To find which of 12 films that contain silicon has an ionisation energy of 8.10 eV, within 0.10 eV, we run PBE calculations in CP2K 2026.2 on one candidate at a time. Before these calculations, the structures had been relaxed with a different method, r2SCAN.

Earlier calculations give the band gap of each candidate:

| candidate | crystal structure | film | band gap (eV) |
|---|---|---|---|
| SiSn(10-10) | wurtzite | 3.7 Å, H-capped | 1.54 |
| HfSiO4(100) | P-42_1m | 4.5 Å | 5.17 |
| Al2Si2O7(001) | C2/c | 4.4 Å | 3.73 |
| MgSiN2(11-20) | R-3m | 5.7 Å | 2.28 |
| NbSi2BiO8(100) | I-4m2 | 6.8 Å | 2.25 |
| Li2SiO3(110) | Cmc2_1 | 4.6 Å | 4.13 |
| Si2Ge3Sn(100) | I-4m2 | 8.1 Å, H-capped | 0.92 |
| Si3Ge2Sn(11-20) | P3m1 | 6.0 Å, H-capped | 1.49 |
| SiO2(110) | I-42d | 8.8 Å | 4.13 |
| Si2GeSn(11-20) | P3m1 | 6.2 Å, H-capped | 2.06 |
| Si3Ge(110) | Cmcm | 12.7 Å, H-capped | 1.04 |
| Si5Ge(100) | Imm2 | 7.8 Å, H-capped | 1.34 |

Earlier results for films that contain silicon show that those with a larger band gap mostly have a higher ionisation energy. We use this to guide the choice.

First comes Si3Ge(110): 4.66 eV.

The result is below the target, so we move to a larger band gap. The crystal Li2SiO3(110), at 4.13 eV, gives 6.60 eV.

Since the value is too low, the next candidate has a larger band gap: HfSiO4(100) with 5.17 eV, giving 8.11 eV.

So this is the crystal we wanted, found after three runs.